# Target formation energy: candidates from crystals of three elements

Runs with LDA in VASP are made on 11 crystals of three elements, one candidate at a time, to find one with a formation energy of -0.1993 eV/atom to within 0.0100 eV/atom.

For each candidate, the mean nearest-neighbour distance from previous calculations is listed below.

| candidate | mean nearest-neighbour distance (Å) |
|---|---|
| Al6SbAs5 (P3m1) | 2.458 |
| HfGe5N8 (R-3m) | 1.929 |
| Ti2Nb3N5 (P-6m2) | 2.161 |
| V2AlRe (Heusler) | 2.588 |
| GaAl3As4 (R3m) | 2.439 |
| MnPt2Se3 (P-3m1) | 2.487 |
| TiNbFe4 (P6_3mc) | 2.416 |
| AgAuPd2 (Cmmm) | 2.712 |
| Sn2Se3S (P3m1) | 2.665 |
| ZrVB2 (P4/mmm) | 2.262 |
| Ni3PtGe4 (Pmc2_1) | 2.340 |

The choice is steered by earlier results for crystals of three elements, in which mean nearest-neighbour distance and formation energy mostly rise together, a larger mean nearest-neighbour distance going with a higher formation energy.

First up is ZrVB2, which gives -0.2404 eV/atom. Too low. Moving to a larger mean nearest-neighbour distance, we try Ni3PtGe4 (2.340 Å), which gives -0.4151 eV/atom. The result for Ni3PtGe4 moved away from the target, against the rule of thumb, so mean nearest-neighbour distance is not all that counts. The search goes on. As the result is below the target, the next candidate should have a larger mean nearest-neighbour distance. Al6SbAs5, at 2.458 Å, comes out at -0.3893 eV/atom. Below target, hence a candidate with a larger mean nearest-neighbour distance: V2AlRe, with 2.588 Å, giving -0.2016 eV/atom. This crystal meets the target of -0.1993 eV/atom, so no further candidates need checking.